Using MACE-MPA-0 in MACE 0.3.16, candidates from 14 crystals of four elements are calculated one after another to find a formation energy of -0.4648 eV/atom, within 0.0900 eV/atom.

Each candidate's mean nearest-neighbour distance, known from earlier calculations, appears in the following table.

```
candidate             mean nearest-neighbour distance (Å)
InAuSeS (I2_12_12_1)                                2.509
Al2Ga2Sb3P (Pm)                                     2.533
Al2CoNiRu (I4mm)                                    2.466
YSc2Cu3O6 (C2/m)                                    1.930
Sc2CdSnO6 (P-6m2)                                   2.071
Hf3Si4GeO16 (P1)                                    1.707
TiTaNb4N6 (P3m1)                                    2.211
Al2Ga3As2P3 (R3m)                                   2.407
TiTaNb5N7 (Cm)                                      2.151
V3Ga2Fe3C2 (P-4m2)                                  2.074
Li2YScS4 (C2/m)                                     2.626
AgAu3Bi4O8 (Imm2)                                   2.108
CoCuAgRh (P1)                                       2.545
K2TaAsO6 (Fm-3m)                                    2.074
```

Earlier results for crystals of four elements show that those with a larger mean nearest-neighbour distance mostly have a higher formation energy, and this guides the choice.

For Hf3Si4GeO16, the first candidate, the formation energy comes out as -2.9918 eV/atom. The value lies below the target, so the search turns to a larger mean nearest-neighbour distance and takes Al2Ga3As2P3, at 2.407 Å. This gives -0.4592 eV/atom. Its value matches the target of -0.4648 eV/atom within the tolerance, so the search ends here.